## Selection from crystals that contain bismuth by maximum zone-centre phonon frequency without LO shift

The maximum zone-centre phonon frequency without LO shift was to come to 233.2 cm⁻¹, within 30.0 cm⁻¹, for one of 13 crystals that contain bismuth. The candidates were calculated singly with MACE-MPA-0 in MACE. The candidates, with their volume per atom from earlier calculations, were as follows.

| candidate | volume per atom (Å³) |
|---|---|
| Mg2In2HgBi (Pm) | 25.7 |
| SrPd2BiP (I4mm) | 22.4 |
| Nb2Cd3Bi4 (P-43m) | 31.8 |
| Mg3BiSb (P3m1) | 28.0 |
| Li3Bi (P6_3/mmc) | 20.9 |
| LaBi2 (Cmce) | 33.6 |
| LaAl2BiO6 (P-3m1) | 13.4 |
| BaReBiSb (I4/mmm) | 29.7 |
| KHf2BiO6 (Amm2) | 14.5 |
| Pd3Rh3Bi5Sb (Cm) | 22.0 |
| BaMgBiCl (P4/nmm) | 37.1 |
| In3BiO6 (R3) | 14.1 |
| InTlBi2 (P4/mmm) | 31.1 |

The choice was guided by earlier results for crystals that contain bismuth, in which a larger volume per atom mostly went with a lower maximum zone-centre phonon frequency without LO shift.

1. The search began with LaBi2, which gave 107.6 cm⁻¹.
2. Too low, so the search moved to a smaller volume per atom, choosing BaReBiSb at 29.7 Å³. It gave 135.5 cm⁻¹.
3. A straight line through the last two results put the target at a volume per atom of about 16.0 Å³. Of the candidates left, KHf2BiO6 came nearest, at 14.5 Å³, and gave 750.8 cm⁻¹.
4. By a straight line through the last two points, the target lay at a volume per atom of about 27.3 Å³. Among the remaining candidates Mg3BiSb was nearest (28.0 Å³) and gave 220.3 cm⁻¹.

This one fell within the tolerance and was taken as the result of the search for 233.2 cm⁻¹.